The aim of this experiment is to find the pressure at which TaPtIrW (Pmm2) has a volume per atom of 15.260 Å³, with a tolerance of 0.040 Å³. The runs use r2SCAN in VASP. The possible settings for a run are limited to 0, 4, 8 and 12 GPa, so the answer has to be found among these values.

The first run, at 0 GPa, gives 15.572 Å³.

The value so far is too high. Since pressure lowers the volume per atom, the next run moves to 4 GPa, which gives 15.376 Å³.

From the last two results a linear estimate of 6.4 GPa follows. The nearest available setting to this is 8 GPa, which gives 15.194 Å³.

The target of 15.260 Å³ is bracketed by the neighbouring settings 4 GPa and 8 GPa, but it is reached by neither of them within the tolerance. The smaller deviation belongs to 8 GPa, with 15.194 Å³. Drawing a straight line between the two results, the target would lie at about 6.5 GPa.

Each run mentioned above appears once in the table below, in the order of execution.

| pressure (GPa) | volume per atom (Å³) |
|---|---|
| 0 | 15.572 |
| 4 | 15.376 |
| 8 | 15.194 |